The band gap of crystals with the zinc-blende structure and the search for a prescribed value

Among 11 crystals with the zinc-blende structure, a crystal is sought whose band gap is 0.63 eV, to within 0.09 eV. For this purpose the band gap is calculated candidate by candidate with PBE+SOC using Elk. The crystal structures had been relaxed beforehand with PBEsol.

The following table gives the mean atomic mass of the candidates, which is available before any calculation is made.

| candidate | mean atomic mass (u) |
|---|---|
| CdSe | 95.7 |
| GaSb | 95.7 |
| AlSb | 74.4 |
| InSb | 118.3 |
| ZnS | 48.7 |
| BeTe | 68.3 |
| InP | 72.9 |
| BeSe | 44.0 |
| InAs | 94.9 |
| ZnSe | 72.2 |
| InN | 64.4 |

Earlier results for crystals with the zinc-blende structure show that those with a higher mean atomic mass mostly have a smaller band gap. This is used to guide the choice of candidates. The search begins with InSb, and its band gap is found to be 0.00 eV. Since the value falls short of the target, a candidate with a lower mean atomic mass is chosen, namely CdSe (95.7 u). The calculation yields 0.48 eV. From a straight line through the two most recent results, a mean atomic mass of about 88.6 u is expected to meet the target. The next candidate is InAs, whose mean atomic mass of 94.9 u comes closest, and the result is 0.00 eV. The result obtained for InAs does not follow the expected trend and moves away from the target. Hence the mean atomic mass is not all that counts, and additional candidates are calculated. To raise the result, a crystal with a lower mean atomic mass is required, and InP, with 72.9 u, is selected. It gives 0.63 eV. With this, the crystal that was sought has been found.